# Pressure needed for a target mean nearest-neighbour distance in Al3In2As3P2 (R3m)

At which pressure does Al3In2As3P2 (R3m) have a mean nearest-neighbour distance of 2.4373 Å, within 0.0030 Å? To be answered by MACE-MPA-0+D3(BJ) calculations in MACE 0.3.16. Runs are available only at 0, 2, 4 and 8 GPa.

Run 1, at 0 GPa: 2.4549 Å. Value so far is too high. Since pressure usually brings the atoms closer together, the next setting is 4 GPa, which gives 2.4185 Å.

A line through the last two results gives about 1.9 GPa. Nearest setting is 2 GPa, result 2.4357 Å. That meets the tolerance. No further runs needed.